Using PBE in VASP, I searched for the strain along [0001] under uniaxial stress at which Ta2NbCo8Mo (P3m1) has a volume per atom of 12.462 Å³, with a tolerance of 0.008 Å³. It should be said that runs could only be carried out at -1.6, -0.8, 0, +0.8 and +1.6 %, and no intermediate settings were considered.

I started at +1.6 %, which gives 12.631 Å³.

It is known that stretching a crystal usually gives it more volume. As the result up to this point was too high, this pointed towards +0.8 %, which gave 12.587 Å³.

A linear estimate based on the last two runs gives about −1.47 %. The nearest available setting is −1.6 %, and there the result is 12.464 Å³.

The result is within the tolerance of the target, so the search finished after three runs.